Among 13 crystals that contain scandium, I looked for one with a longitudinal speed of sound of 6.618 km/s, give or take 0.200 km/s. Each candidate was calculated separately with PET-MAD-S 1.6 in UPET 0.3.1. Here is the mean nearest-neighbour distance for each candidate, taken from earlier calculations:

| candidate | mean nearest-neighbour distance (Å) |
|---|---|
| ScAl2InN4 (R-3m) | 2.121 |
| ScVH2 (Pmmm) | 1.842 |
| ScCd (CsCl type) | 3.059 |
| Sc4Cu4Se7S (Imm2) | 2.428 |
| YSc2N3 (P4/mmm) | 2.254 |
| ScInN2 (P-4m2) | 2.125 |
| ScAl4InN6 (C2/m) | 2.030 |
| ScVMo2 (P2/m) | 2.689 |
| ScTaInC (P3m1) | 2.423 |
| Sc5InN6 (Cmmm) | 2.232 |
| Sc4GaN5 (R-3m) | 2.207 |
| Lu2ScGa9 (P-3m1) | 2.893 |
| NaLi2Sc3N3Cl3 (Cm) | 2.291 |

Among crystals that contain scandium, the earlier data show mean nearest-neighbour distance and longitudinal speed of sound mostly moving in opposite directions: a larger mean nearest-neighbour distance usually means a lower longitudinal speed of sound. The choice of candidates follows that.

Sc4Cu4Se7S comes first, at 4.197 km/s. Since the result is below the target, I picked a crystal with a smaller mean nearest-neighbour distance, ScAl4InN6 with 2.030 Å, and got 9.443 km/s. Going by a straight line through the last two results, the target sits at roughly 2.244 Å in mean nearest-neighbour distance. Next is YSc2N3 (2.254 Å), the closest match left, at 8.574 km/s. That's too high, so next is a crystal with a larger mean nearest-neighbour distance: ScTaInC, at 2.423 Å. It gives 4.731 km/s. A straight-line fit to the last two points suggests a mean nearest-neighbour distance of about 2.340 Å. That makes NaLi2Sc3N3Cl3 (2.291 Å) the best remaining pick, and it comes out at 6.498 km/s. This crystal fits 6.618 km/s, which means the search is over after five runs.